This search determines the biaxial strain in the (0001) plane that brings the mean nearest-neighbour distance of YAlGaInO6 (R3) to 1.971 Å, within 0.001 Å. Calculations use r2SCAN+D3(BJ)-ATM and are performed in the unnamed plane-wave code. Runs are available only at the following settings: -0.5, 0, +0.5 and +1 %.

The initial calculation at 0 % yields 1.962 Å.

As stretching a crystal usually moves its atoms apart, a value that is too low indicates on which side to continue. The next run uses +1 % and yields 1.973 Å.

With the target between the values at 0 % and +1 %, the setting +0.5 % is tried. It gives 1.967 Å.

Between +0.5 % and +1 %, two neighbouring settings, the computed value passes through the target of 1.971 Å. Neither run lies within the tolerance, however. The nearest value, 1.973 Å, belongs to +1 %. A linear fit through both results reaches the target at about +0.83 %.